Target: a transverse speed of sound of 1.45 km/s, within 0.03 km/s. Candidates: 13 crystals that contain caesium. Each is calculated in turn with PET-OMat-S+D3(BJ) in UPET.

Known mean atomic mass of the candidates:

```
candidate             mean atomic mass (u)
CsZnAs (P-6m2)                        91.1
Cs4CdAsP (R3m)                       107.1
CsInP2S6 (Imm2)                       50.2
CsNaPb2Br6 (P4/mmm)                  105.0
Cs2Ca2BrCl5 (I4/mmm)                  60.3
Cs2V2I3Br3 (P-6m2)                    98.8
CsNaPb2Cl6 (P4/mmm)                   78.3
Cs5Sr2Bi2Sb (I4mm)                   138.0
CsRbK2Se6 (Cm)                        77.0
Cs4Sn3PbBr12 (Im-3m)                 102.7
CsSrI2Cl (Pm)                        102.0
Cs2NaAlCl6 (Fm-3m)                    52.8
CsZnSb (P-6m2)                       106.7
```

In earlier results for crystals that contain caesium, mean atomic mass and transverse speed of sound mostly move in opposite directions. A candidate with a higher mean atomic mass is therefore expected to have a lower transverse speed of sound.

First: Cs5Sr2Bi2Sb. Result: 1.32 km/s. The result falls short of the target, so a crystal with a lower mean atomic mass follows. Cs4CdAsP, with 107.1 u, gives 1.29 km/s. Contrary to the guide, Cs4CdAsP moves the result away from the target. Other factors besides the mean atomic mass matter here. The search continues. Since the value is too low, CsZnAs is tried next for its lower mean atomic mass of 91.1 u. It gives 1.96 km/s. Linear estimate: a mean atomic mass of about 103.3 u. Nearest remaining candidate: Cs4Sn3PbBr12, at 102.7 u. Result: 1.45 km/s. This crystal meets the target of 1.45 km/s, and the search ends after four runs.